A wanted minimum direct gap for YScIn2N4 (Fmmm) by adjusting the strain along [010] under uniaxial stress

Calculations with PBE in FLEUR are used to find the strain along [010] under uniaxial stress at which the minimum direct gap of YScIn2N4 (Fmmm) equals 1.230 eV within 0.006 eV. The choice is limited to -1.5, 0, +1.5 and +3 %, since calculations are possible at these settings and at no others.

The first run, at 0 %, gives 1.326 eV. That is too high, and one run does not show which way to go, so a second run follows at +1.5 %. It gives 1.275 eV. Drawing a straight line through the last two results puts the target near +2.8 %. The run at +3 %, the nearest setting, gives 1.230 eV. Since the result is within the tolerance, the search ends.